This section asks which of 13 films that contain mercury reaches a band gap of 1.067 eV, to within 0.060 eV. Candidates are calculated one by one with PBEsol in VASP.

The candidates are listed below together with their mean nearest-neighbour distance. Each value is taken from earlier calculations.

| candidate | crystal structure | film | mean nearest-neighbour distance (Å) |
|---|---|---|---|
| CaHg(110) | – | 10 Å, Hg at the surface | 3.168 |
| MgHg2(101) | I4/mmm | 10.5 Å | 2.928 |
| ZnHgTeSe(11-20) | P3m1 | 6.5 Å | 2.499 |
| Cd5HgTe3Se3(010) | Cm | 20.0 Å | 2.664 |
| ZnCdHgS3(11-20) | P3m1 | 6.0 Å | 2.379 |
| KHgS(001) | C2/m | 21.3 Å | 2.819 |
| Hg2TeSe(11-20) | R3m | 6.7 Å | 2.659 |
| KHg2(110) | Imma | 8.6 Å | 3.151 |
| Mg2AuHg(0001) | – | 8 Å, Hg at the surface | 2.738 |
| CdHgS2(100) | Pmn2_1 | 4.2 Å | 2.444 |
| CdHg2Pd(111) | – | 7 Å, Hg at the surface | 2.854 |
| Cd2HgSeS2(11-20) | P3m1 | 6.3 Å | 2.506 |
| HgZnTe2(11-20) | P3m1 | 6.7 Å | 2.637 |

Earlier results for films that contain mercury show that those with a larger mean nearest-neighbour distance mostly have a smaller band gap. This guides the choice of candidates.

1. The first candidate, HgZnTe2(11-20), gives 1.547 eV.
2. Since the result is too high, KHgS(001) is chosen next for its larger mean nearest-neighbour distance of 2.819 Å. It yields 1.043 eV.

This value is within the tolerance. The search thus ends after two runs with this crystal.